Calculations with LDA+SOC, run in VASP 6.6.1, are used to find the pressure at which Sn (I4_1/amd) has a volume per atom of 25.97 Å³ to within 0.06 Å³. Calculations are restricted to 0, 1, 2 and 3 GPa, with no values in between.

The search starts at 0 GPa, which gives 26.39 Å³.
1 GPa is chosen next because the value is too high and pressure lowers the volume per atom. It gives 25.97 Å³.
This is within the tolerance, so the search ends.